On the choice of share of Si replaced by C that gives Si2Ge3 (Cm) a desired lattice parameter a

The question here is at which share of Si replaced by C the lattice parameter a of Si2Ge3 (Cm) reaches 17.55 Å, within 0.20 Å, and calculations with PET-OMat-S in UPET are used to answer it. At our disposal are runs at the settings 0, 25, 50, 75 and 100 % and at no others, and it is within this set that the answer has to be found.

The search opens with a run at 0 %, which gives 20.69 Å. The search began at an end of the available settings, where the result proved too high. With every remaining option on the opposite side, the natural next step was 25 %, and it produced 19.98 Å. The direction was right but the step too small, so the next run is made further on, at 50 %, and gives 19.11 Å. The last two runs, joined by a straight line, suggest that the target is reached at about 95 %. We therefore take 100 %, the nearest setting, and obtain 17.61 Å. The result falls within the tolerance of the target, and the search is complete after four runs.